# The pressure at which SrMgVO4 (I4mm) reaches a target lattice parameter a

Target: a lattice parameter a of 3.73 Å for SrMgVO4 (I4mm), within 0.01 Å, reached by adjusting the pressure. Method: MACE-MPA-0, in MACE 0.3.16. Within this protocol, a run can be made at each of 0, 5, 10 and 15 GPa, and at no setting outside this list.

Run 1 is made at 0 GPa. It gives 3.81 Å. So far the result is too high. It is known that pressure usually shortens the lattice parameters. The search therefore continues with 5 GPa, and the calculation returns 3.77 Å.

Assuming a straight-line dependence through the last two runs, the target would be met at about 10.0 GPa. At 10 GPa, the nearest available setting, the result is 3.73 Å. This value satisfies the tolerance, so the protocol stops at this point.